**Finding the share of Ga replaced by Al for a target density in Ga2CdSe4 (I-4)**

Target: a density of 5.190 g/cm³ ± 0.040 g/cm³ for Ga2CdSe4 (I-4), by adjusting the share of Ga replaced by Al. Calculations: PET-OMat-S+D3(BJ), UPET. Runs are only possible at the settings 0, 25, 50, 75 and 100 %.

The search begins at 100 %, with a result of 4.520 g/cm³.

75 % is tried next and gives 4.710 g/cm³. It was the only direction left, because the first run used an extreme setting and its value was too low.

Still short of the target, so we continue in the same direction to 25 % and get 5.084 g/cm³.

From a linear estimate the target lies at about 11 %. Running at the nearest setting, 0 %, yields 5.269 g/cm³.

Neither 0 % nor 25 % gives a result within the tolerance, although the target 5.190 g/cm³ lies between them and no setting lies in between. Of the two, 0 % is closer, with 5.269 g/cm³. A linear estimate places the target at about 11 %.

The table below lists all runs described above, in the order in which they were made.

| share replaced (%) | density (g/cm³) |
|---|---|
| 100 | 4.520 |
| 75 | 4.710 |
| 25 | 5.084 |
| 0 | 5.269 |